**Searching crystals of space group P-4m2 for a given maximum zone-centre phonon frequency without LO shift**

We are looking among 11 crystals of space group P-4m2 for one with a maximum zone-centre phonon frequency without LO shift of 580.27 cm⁻¹, give or take 20.00 cm⁻¹. Each candidate is calculated separately with PBE in VASP.

Here is the volume per atom of each candidate, as found in earlier calculations.

| candidate | volume per atom (Å³) |
|---|---|
| Hg2SeS | 28.89 |
| Cd2TeSe | 32.94 |
| MgSnN2 | 14.26 |
| HfVO4 | 10.41 |
| Ge3Sn | 26.90 |
| Cu2PF | 14.72 |
| Sb2AsN | 24.97 |
| Cu2AsF | 15.86 |
| Cu2NF | 12.11 |
| Zr3HfS8 | 20.72 |
| ZrHf3S8 | 20.54 |

For crystals of space group P-4m2, earlier results point to a pattern: when the volume per atom is larger, the maximum zone-centre phonon frequency without LO shift is mostly lower. We choose candidates with that in mind. For Cu2AsF, the first candidate, the maximum zone-centre phonon frequency without LO shift is 266.60 cm⁻¹. Below the target, so a smaller volume per atom is next: HfVO4 with 10.41 Å³. Result: 682.78 cm⁻¹. Fit a straight line to the last two results and the target falls at a volume per atom of roughly 11.75 Å³. We take Cu2NF, with 12.11 Å³, and get 642.26 cm⁻¹. A straight line through the last two results puts the target at a volume per atom of about 14.71 Å³. The nearest remaining candidate is Cu2PF, at 14.72 Å³, and it gives 395.87 cm⁻¹. Drawing a line through the last two points, the target sits near a volume per atom of 12.77 Å³. MgSnN2 comes closest with 14.26 Å³ and gives 575.02 cm⁻¹. That is close enough to 580.27 cm⁻¹. This crystal is the answer, and the search took five runs.